A target birefringence of -0.023 for Ba2LaTaO6 (R-3), within 0.001, is approached by varying the biaxial strain in the (0001) plane, with each run computed using r2SCAN in the unnamed code. Runs could be performed at -3, -2, -1 and 0 % only.

The first run, at 0 %, gives -0.026. The value from the first run at an extreme setting was found to be too low, which left settings on one side only. -2 % was taken next and gave -0.020.

Linear estimation based on the last two runs gives a setting of about -1.0 %. The run at -1 %, the closest available, results in -0.023. The result falls within the tolerance, and the search was terminated at this point.